**Dependence of the band gap of Mg8TeSe3S4 (P3m1) on biaxial strain in the (0001) plane**

Calculations with r2SCAN, performed in VASP, were used to establish at which biaxial strain in the (0001) plane the band gap of Mg8TeSe3S4 (P3m1) came to 1.958 eV within a tolerance of 0.006 eV. Runs were possible only at the following settings: 0, +0.75, +1.5 and +2.25 %.

At 0 %, the initial calculation yielded 1.911 eV. Since the first run already lay at an end of the range and fell below the target, the remaining choices lay on a single side. The search moved to +1.5 %, where the result was 1.998 eV. Drawing a straight line through the two most recent results gave an estimate of about +0.81 %. At +0.75 %, the nearest setting available, the value was 1.956 eV. This met the target of 1.958 eV within the tolerance, and no further runs were made.

The following table records every run in the sequence in which it was carried out.

\begin{tabular}{lr}
\hline
strain (\%) & band gap (eV) \\
\hline
0 & 1.911 \\
1.5 & 1.998 \\
0.75 & 1.956 \\
\hline
\end{tabular}